Question: at which biaxial strain in the (111) plane does the density of TiCoSb (half-Heusler) reach 7.65 g/cm³, within 0.02 g/cm³? The answer is obtained from PBE calculations in VASP. Calculations are available only at -2.4, -1.2, 0, +1.2 and +2.4 %.

An initial calculation at 0 % gives 7.43 g/cm³. The result is too low. The next setting, −2.4 %, was taken on the side indicated by the fact that stretching a crystal usually lowers its density. It gave 7.64 g/cm³. This is within the tolerance of the target, and the search ends.